Minimum direct gap of GaSe (R3m) as a function of strain along [11-20] under uniaxial stress

At which strain along [11-20] under uniaxial stress does the minimum direct gap of GaSe (R3m) reach 1.385 eV, within 0.007 eV? We answer this with r2SCAN+D3(BJ) calculations in VASP. Calculations are available only at 0, +0.5, +1 and +1.5 %.

The first run, at 0 %, gives 1.436 eV. The opening run at an extreme setting came out too high, which leaves settings on one side only. At +1 %, the value is 1.341 eV. A straight line through the last two runs reaches the target at about +0.54 %. The nearest available setting, +0.5 %, gives 1.389 eV. The result lies within tolerance, so the search stops after three runs.